### Finding the pressure that gives Ag2O (Pn-3m) a chosen lattice parameter a

Calculations with SevenNet-0 in SevenNet locate the pressure at which the lattice parameter a of Ag2O (Pn-3m) comes to 4.6362 Å, accepting a deviation of 0.0100 Å. We compute this quantity only at 0, 3, 6 and 12 GPa.

We start at 3 GPa and obtain 4.7633 Å.

With the current value too high, we turn to 12 GPa, because pressure usually shortens the lattice parameters. This run yields 4.6324 Å.

This result lies within the tolerance, and the search ends.